The effective electron mass of ZnTe (wurtzite) should come to 0.080 mₑ, within 0.002 mₑ. The biaxial strain in the (11-20) plane that achieves this is sought with PBEsol in GPAW. Runs are possible only at -3, -1.5, 0, +1.5 and +3 %.

Starting at +1.5 % yields 0.085 mₑ. The value exceeds the target. To find the direction, a second run is made at 0 %. Result: 0.089 mₑ.

Drawing a straight line through the last two results puts the target at about +3.4 %. The run at +3 %, the nearest setting, gives 0.079 mₑ. This lies within the tolerance. Done in three runs.